### Finding a crystal with a given minimum direct gap among films with (001) faces

Which of 13 films with (001) faces has a minimum direct gap of 2.8 eV, within 0.1 eV? To find out, we calculate the minimum direct gap with PBEsol in CP2K for one candidate after another. Earlier calculations give the mean nearest-neighbour distance for every candidate, as shown in the following table.

```
candidate      crystal structure                     film  mean nearest-neighbour distance (Å)
Ba2SnO4(001)                   –  13 Å, Ba at the surface                               2.2743
TiO2(001)               I4_1/amd                   19.1 Å                               1.9328
PbTe(001)              rock salt                   16.4 Å                               3.1524
Cu4Ag2S3(001)                  –   8 Å, Ag at the surface                               2.3049
Sr3Zn2S5(001)                  –  15 Å, Zn at the surface                               2.6629
Hf3TiO8(001)                Immm                   10.0 Å                               1.9670
SrS(001)                       –  15 Å, Sr at the surface                               2.9684
MgF2(001)                 rutile                   10.7 Å                               1.9571
ZrTiO4(001)                 P2_1                    5.1 Å                               1.8779
ZrGeO4(001)               I4_1/a                    5.3 Å                               1.8498
LiScO2(001)             P4_12_12                    9.9 Å                               1.9289
Li2Cu4S3(001)                  –   8 Å, Li at the surface                               2.3274
Sr3Pb2S5(001)                  –  15 Å, Pb at the surface                               2.8914
```

Earlier results for films with (001) faces show that those with a larger mean nearest-neighbour distance mostly have a smaller minimum direct gap. This guides the choice of the next candidate. The first candidate is Sr3Pb2S5(001), whose minimum direct gap comes out at 1.3 eV. The value lies below the target. The next candidate, Li2Cu4S3(001), has a smaller mean nearest-neighbour distance of 2.3274 Å and yields 0.3 eV. This did not go as the rule of thumb suggested: Li2Cu4S3(001) is further from the target. The mean nearest-neighbour distance is only part of the picture, so we continue. Since the value falls short of the target, ZrGeO4(001) was taken next because of its smaller mean nearest-neighbour distance of 1.8498 Å. The result is 3.6 eV. From a linear estimate based on the last two results, the target should lie at a mean nearest-neighbour distance of roughly 1.9656 Å. We take Hf3TiO8(001), whose mean nearest-neighbour distance of 1.9670 Å is nearest, and get 1.7 eV. A linear estimate from the last two results points to a mean nearest-neighbour distance of about 1.8991 Å. The closest candidate left is ZrTiO4(001), at 1.8779 Å. It gives 2.8 eV. So this is the crystal that was looked for, and no further candidates need to be checked.